This section seeks the thickness of a film with (100) faces that brings the mean nearest-neighbour distance of Ti3Cr2N5 (C2/m) to 1.9701 Å within 0.0050 Å, using a series of PBEsol calculations in the unnamed code. The set of settings at which calculations were possible is limited to 4.3, 8.5, 12.8 and 17 Å.

A first run is made at 8.5 Å, giving 1.9295 Å. This value is too low. Since a single run does not indicate in which direction to proceed, a second calculation is made at 12.8 Å, which yields 1.9586 Å. The direction was correct but the step too small. A further run at 17 Å yields 1.9726 Å. This lies within the tolerance around the target of 1.9701 Å, and the search ends after three runs.